Using Quantum ESPRESSO 7.5 with PBEsol, electron affinity is calculated candidate by candidate to find which of 11 films that contain potassium reaches 1.82 eV within 0.09 eV. As a starting point, the table below gives the band gap of each candidate from earlier calculations.

```
candidate         crystal structure                     film  band gap (eV)
KLaTiO4(100)                 P4/nmm                    5.7 Å           2.38
KTi2AlO6(110)                  Amm2                    6.4 Å           0.59
KNa2H3S3(100)                     –   11 Å, K at the surface           2.95
KSn2AsBr2(11-20)              P-6m2                    8.3 Å           0.51
CsKSiF6(110)                  F-43m                    6.1 Å           6.64
KLaC2O6(100)                 Pmn2_1                    7.7 Å           3.43
K4ZnAs2(11-20)                 R-3m                   14.2 Å           0.41
RbKPtC2(11-20)                    –  10 Å, Rb at the surface           0.72
K2GeF6(10-10)                 P-3m1                   14.6 Å           5.97
CsKF2(110)                   P4/mmm                    8.6 Å           4.47
K2Be2AsP(11-20)               P-6m2                    5.7 Å           1.43
```

The choice of candidates relies on a trend from earlier results for films that contain potassium: a larger band gap mostly goes with a smaller electron affinity. First in line is CsKF2(110), with an electron affinity of 0.80 eV. Since the value is too low, KLaTiO4(100) is tried next, having a smaller band gap of 2.38 eV. It yields 1.92 eV. Following a straight line through the last two results points to a band gap of roughly 2.57 eV. The nearest candidate, KNa2H3S3(100) with 2.95 eV, gives 1.12 eV. Combining the completed calculations with the search criterion places the band gap of the sought crystal between 2.38 eV and 2.95 eV. None of the untested candidates lies within this window. Among the crystals computed so far, KLaTiO4(100) came closest, with 1.92 eV.